To see at which strain along [010] under uniaxial stress SiC (Imm2) attains a transverse strain of 0.20 %, within 0.03 %, we run a sequence of calculations with PBE in VASP 6.6.1. It is worth stating the constraint explicitly: the only settings available for runs are -1.5, -0.75, +0.75 and +1.5 %.

Starting at +0.75 %, we find -0.15 %.

The value so far is too low. Since a crystal that is stretched in one direction usually shrinks across it, the next setting should lie on the side this indicates, and so we take -1.5 %, which gives 0.36 %.

From a linear estimate based on the last two runs, the target should lie near -0.79 %. The run at -0.75 %, as close as the settings allow, gives 0.19 %.

That meets the tolerance, and we can stop after three runs.